Using VASP and LDA, the density of 12 crystals that contain palladium is calculated one candidate at a time until a value of 7.54 g/cm³ within 0.30 g/cm³ is found.

Known values of mean atomic mass for all candidates are given in the following table.

```
candidate    structure  mean atomic mass (u)
Nb5Pd3          I4/mmm                 97.97
Pd3Re       Cu3Au type                126.37
YPd2P2          I4/mmm                 72.74
CaPd5           P6/mmm                 95.36
CuPd         CsCl type                 84.98
ScPd         CsCl type                 75.69
PdBi         NiAs type                157.70
K2Pd            P4/mmm                 61.54
Cd3Pd           I4/mmm                110.91
SrPd2      cubic Laves                100.15
Au3Pd            Fm-3m                174.33
PdS             P4_2/m                 69.24
```

For crystals that contain palladium, earlier results indicate that the density is mostly higher where the mean atomic mass is higher. Candidates are chosen accordingly.

1. The density of PdS, taken first, comes out as 6.98 g/cm³.
2. As the last value lies below the target, ScPd, with a higher mean atomic mass of 75.69 u, follows. It yields 7.42 g/cm³.

This crystal is therefore the one sought, and the search ends after two runs.